## The elastic constant C12 of crystals that contain copper and the search for a match

There are 11 crystals that contain copper to choose from. We want one with an elastic constant C12 of 51.6 GPa, give or take 4.0 GPa. Each candidate is calculated in turn with PBEsol in SIESTA.

Earlier calculations supply one number per candidate: its formation energy. The table gives these numbers.

| candidate | structure | formation energy (eV/atom) |
|---|---|---|
| TiAlCoCu | P4mm | -0.38 |
| NiCu2PbS4 | I-4 | -0.27 |
| Mg2CdCu | Heusler | -0.05 |
| InCuSeS | P3m1 | -0.34 |
| TiCu | NiAs type | 0.43 |
| CaCuSe2 | P4/mmm | -0.90 |
| GaCuS2 | R-3m | -0.38 |
| TiCu | CsCl type | -0.04 |
| TiAlCu | P3m1 | -0.06 |
| InCd2CuS4 | I-42m | -0.59 |
| Al3CuAs2Se2 | P-4m2 | -0.49 |

Earlier results for crystals that contain copper show a pattern. Those with a higher formation energy mostly have a higher elastic constant C12. This guides the choice of the next candidate. For GaCuS2, the first candidate, the elastic constant C12 is 35.1 GPa. That falls short. Next is NiCu2PbS4, whose formation energy is higher at -0.27 eV/atom. The calculation yields 70.3 GPa. A linear estimate points to a formation energy near -0.33 eV/atom. The nearest remaining candidate is InCuSeS, with -0.34 eV/atom. Its result is 53.8 GPa. This is the crystal the search was looking for.